Question: which of 10 films with (11-20) faces that contain sulfur has an ionisation energy of 4.56 eV, within 0.06 eV? Method: PBE in VASP, one candidate per run. The mean nearest-neighbour distances of the candidates come from earlier calculations. They are as follows.

| candidate | crystal structure | film | mean nearest-neighbour distance (Å) |
|---|---|---|---|
| MgHg4S5(11-20) | R3m | 4.2 Å | 2.464 |
| Cd2TeS(11-20) | R3m | 4.4 Å | 2.569 |
| KBiS2(11-20) | R-3m | 8.3 Å | 2.736 |
| Pb2TeS(11-20) | R-3m | 8.9 Å | 2.842 |
| SnPb2SeS2(11-20) | P3m1 | 6.4 Å | 2.659 |
| Zn3Cd2S5(11-20) | R3m | 4.0 Å | 2.332 |
| GaCuSeS(11-20) | P3m1 | 5.9 Å | 2.326 |
| NaYS2(11-20) | R-3m | 8.0 Å | 2.667 |
| ZnCdSeS(11-20) | R3m | 4.1 Å | 2.372 |
| CdS(11-20) | wurtzite | 8.4 Å | 2.505 |

Earlier results for films with (11-20) faces that contain sulfur show that a larger mean nearest-neighbour distance mostly goes with a lower ionisation energy. This guides the choice of candidates. The first run is for ZnCdSeS(11-20). Its ionisation energy is 5.98 eV. Too high. KBiS2(11-20) is chosen next for its larger mean nearest-neighbour distance of 2.736 Å. The result is 4.49 eV. A straight line through the last two results puts the target at a mean nearest-neighbour distance of about 2.719 Å. Of the candidates left, NaYS2(11-20) comes nearest, with 2.667 Å. It gives 5.05 eV. This search ends with no crystal found. It used three runs. The wanted mean nearest-neighbour distance is expected between 2.667 Å and 2.736 Å, based on the results and the search rule. The candidates not yet computed all fall outside that range. The best result is 4.49 eV, obtained for KBiS2(11-20).